# Finding a crystal with a chosen volume per atom among crystals of space group I-4m2

Which of 12 crystals of space group I-4m2 had a volume per atom of 35.9 Å³, within 1.0 Å³? To find out, we calculated the volume per atom of one candidate at a time, using PBE in VASP 6.6.1.

The mean atomic mass of each candidate was known beforehand and is listed below.

```
candidate  mean atomic mass (u)
Mg8H                       21.7
Mg2CdS3                    42.9
Zn3SeS2                    56.5
GaBiTe2Se                 122.6
Ga5Sb3As2                  86.4
Ga3As2P                    65.0
Si2Sb5Se                   93.0
B5P                        14.2
BeCdS4                     41.6
Al5P2                      28.1
Al2BAs3                    48.3
Ta2H5                      52.4
```

Our choice was guided by earlier results for crystals of space group I-4m2. In those, a higher mean atomic mass had mostly come with a larger volume per atom.

Our first calculation was for Ta2H5, which gave 9.7 Å³. This was too low, so next we chose a crystal with a higher mean atomic mass: GaBiTe2Se, whose mean atomic mass is 122.6 u. It gave 41.0 Å³. The result was above the target. We therefore picked Si2Sb5Se, with a lower mean atomic mass of 93.0 u, and got 35.4 Å³. The value lay within the tolerance, so this crystal was the one, and the search was complete after three runs.